The question was which of 12 crystals that contain tin has a density of 5.052 g/cm³, within 0.200 g/cm³. I calculated the density one candidate at a time with PET-MAD-S 1.6 in UPET 0.3.1. Each candidate's mean atomic mass was known in advance:

```
candidate   structure  mean atomic mass (u)
Ag2Au3Sn         C2/m                154.23
InAg2Sn        P4/mmm                112.32
SiGe3Sn2         P3m1                 80.57
CdHgSn3Se5         Cm                106.40
SiGeSn2O8          P1                 38.84
Sn4PbTe5       I4/mmm                132.00
ZnSn2F6          Immm                 46.31
Cs2SnF6         Fm-3m                 55.39
Al2CuSn          P4mm                 59.05
GeSnPb2C2        P3m1                104.96
Sn3PbF8         Pm-3m                 59.61
Ge4Sn2Pb3C        R3m                116.16
```

The guide here was a trend from earlier results for crystals that contain tin, in which a higher mean atomic mass mostly comes with a higher density.

I started with InAg2Sn, which gave 8.923 g/cm³. The value was above the target. Going to a lower mean atomic mass meant Al2CuSn, at 59.05 u, which gave 5.702 g/cm³. A straight line through the last two results puts the target at a mean atomic mass of about 48.30 u. Of the candidates left, ZnSn2F6 comes nearest (46.31 u), and it gave 5.024 g/cm³. Since this is within the tolerance, this crystal is the answer, found after three runs.